Among 12 crystals of four elements, I want the one whose minimum optical phonon frequency comes to 147.2 cm⁻¹ within 4.0 cm⁻¹. The minimum optical phonon frequency is calculated with PBEsol in the unnamed plane-wave code, candidate by candidate. I collect the bulk modulus of each candidate from earlier calculations in the table below.

```json
[
  {"candidate": "Al2Ga4As3P3", "structure": "P3m1", "bulk modulus (GPa)": 77},
  {"candidate": "AlGa2In3P6", "structure": "P31m", "bulk modulus (GPa)": 74},
  {"candidate": "Sc2Al4FeGe2", "structure": "I4/mmm", "bulk modulus (GPa)": 102},
  {"candidate": "HfTiMo2N4", "structure": "P2/m", "bulk modulus (GPa)": 323},
  {"candidate": "TaNbMoP3", "structure": "P-6", "bulk modulus (GPa)": 216},
  {"candidate": "Al2BSb2As", "structure": "Cm", "bulk modulus (GPa)": 72},
  {"candidate": "AlCuAgIr", "structure": "P3m1", "bulk modulus (GPa)": 171},
  {"candidate": "SiGeSnN4", "structure": "P2_1/m", "bulk modulus (GPa)": 176},
  {"candidate": "TiW2CN2", "structure": "P-6m2", "bulk modulus (GPa)": 365},
  {"candidate": "EuAl2GaAs", "structure": "P3m1", "bulk modulus (GPa)": 59},
  {"candidate": "ZrHfCO", "structure": "P4/mmm", "bulk modulus (GPa)": 242},
  {"candidate": "TiAlNiAg", "structure": "P4mm", "bulk modulus (GPa)": 136}
]
```

In earlier results for crystals of four elements, bulk moduli and minimum optical phonon frequencies mostly rise together, a higher bulk modulus with a higher minimum optical phonon frequency. That guides which candidate I try. For SiGeSnN4, the first candidate, the minimum optical phonon frequency is 86.5 cm⁻¹. Too low, so next a crystal with a higher bulk modulus: HfTiMo2N4, at 323 GPa. It gives 131.6 cm⁻¹. Below target, so I go to TiW2CN2, with a higher bulk modulus of 365 GPa, and get 147.4 cm⁻¹. This is the crystal I was looking for, and the search ends after three runs.